At which share of Ge replaced by Si does the formation energy of ZrGe3O8 (P2/m) come to -2.15 eV/atom, within 0.03 eV/atom? We run PBEsol calculations in VASP to find out. At present the workflow accepts just the settings 0, 33.3, 66.7 and 100 %.

At 66.7 %, the first calculation yields -2.61 eV/atom. We are below the target, but one result cannot show the direction. A second run at 100 % gives -2.85 eV/atom. A linear estimate from the last two runs puts the target near 3 %. We run the nearest available setting, 0 %, and get -2.16 eV/atom. This falls within the tolerance, which completes the search in three runs.